Which of 8 crystals that contain titanium has an electronic permittivity of 5.317, within 0.040? The electronic permittivity is calculated with r2SCAN+D3(BJ)-ATM in the unnamed code, one candidate at a time.

Previous calculations provide the band gap for each candidate, shown in the table.

```
candidate                  band gap (eV)
Ba2ZrTiO6 (Fm-3m)                  2.828
SrTiO3 (cubic perovskite)          2.276
BaTiO3 (Amm2)                      2.612
TiO2 (rutile)                      2.226
Ba2TiSnO6 (Fm-3m)                  3.444
TiSnO4 (I4_1md)                    2.208
TiO2 (I4_1/amd)                    2.524
BaTiO3 (R3m)                       2.804
```

The band gap serves as a guide here, since earlier results for crystals that contain titanium show that a larger band gap mostly comes with a lower electronic permittivity. The first candidate is Ba2ZrTiO6, with an electronic permittivity of 5.126. Too low, so next comes a crystal with a smaller band gap: BaTiO3 (R3m), at 2.804 eV. It gives 5.331. The crystal fits the target 5.317. The search is finished.